For In4Au (Ccce), I look for the biaxial strain in the (010) plane that brings the in-plane stress to 0.62 GPa, with a tolerance of 0.10 GPa. Each run is an r2SCAN calculation in VASP 6.6.1. For this question, I am limited to -2, -1, +1 and +2 %.

I begin at +2 %, which gives 1.21 GPa. My result is too high at this point. Since more stretching needs more tensile stress, the next setting should be +1 %. It gives 0.62 GPa. This is within the tolerance, so the search ends here.